### Films that contain silicon: locating a target work function

Among 16 films that contain silicon, which has a work function of 2.69 eV, within 0.08 eV? We calculate the work function for one candidate after another with PBEsol in Quantum ESPRESSO 7.5. The table lists the mean nearest-neighbour distance of every candidate, taken from earlier calculations.

| candidate | crystal structure | film | mean nearest-neighbour distance (Å) |
|---|---|---|---|
| TiSi2(001) | Fddd | 8.5 Å | 2.4986 |
| HfMoSi(001) | Pnma | 4.1 Å | 2.5690 |
| Pd2SiGe(010) | Pmc2_1 | 12.3 Å | 2.4370 |
| CaLaSi2(001) | – | 8 Å, La at the surface | 2.7343 |
| TiWSi2(100) | Pmn2_1 | 6.0 Å | 2.4430 |
| Ni2SiGe(100) | – | 9 Å, Ge at the surface | 2.3302 |
| YTaBe2Si2(11-20) | P-3m1 | 5.6 Å | 2.3897 |
| NiRuSi2(100) | P2_1 | 9.1 Å | 2.3331 |
| TaNiSi(110) | half-Heusler | 6.0 Å | 2.3688 |
| HfPtSi(010) | Pnma | 5.8 Å | 2.5124 |
| ZrTiSi2(010) | Pmn2_1 | 6.7 Å | 2.4799 |
| IrSi(001) | Pnma | 12.6 Å | 2.3936 |
| TiCoSi(010) | Pnma | 7.3 Å | 2.3111 |
| NiSi2(111) | fluorite | 15.6 Å | 2.3171 |
| CoNiIrSi6(11-20) | P3m1 | 3.9 Å | 2.2919 |
| TiSi(010) | Pnma | 3.6 Å | 2.4702 |

The choice is guided by a trend seen in earlier results for films that contain silicon: a larger mean nearest-neighbour distance mostly comes with a smaller work function.

1. We begin with NiSi2(111) and obtain 4.62 eV.
2. The value exceeds the target, so the choice moves to a larger mean nearest-neighbour distance. HfMoSi(001) (2.5690 Å) gives 4.40 eV.
3. This result is too high. A crystal with a larger mean nearest-neighbour distance is tried next. That is CaLaSi2(001), with a mean nearest-neighbour distance of 2.7343 Å. It gives 2.66 eV.

The search therefore ends with this crystal.